**Solving for the shear strain between [0001] and [1-100] at which Si3N4 (P31c) reaches a target band gap**

The question is at which shear strain between [0001] and [1-100] the band gap of Si3N4 (P31c) reaches 4.40 eV. A tolerance of 0.01 eV is allowed. Calculations with PBEsol in VASP 6.6.1 answer it. The search is limited to the settings 0, +1.8, +3.6 and +5.4 %.

The search begins at 0 %. This gives 4.54 eV. An extreme setting was tried first. The value there is too high. Only one direction is left open. Setting +3.6 % is run next. It yields 4.46 eV.

A linear estimate puts the target at about +6.3 %. The closest setting we can use is +5.4 %. This yields 4.39 eV. The result is close enough to 4.40 eV. No further run is needed.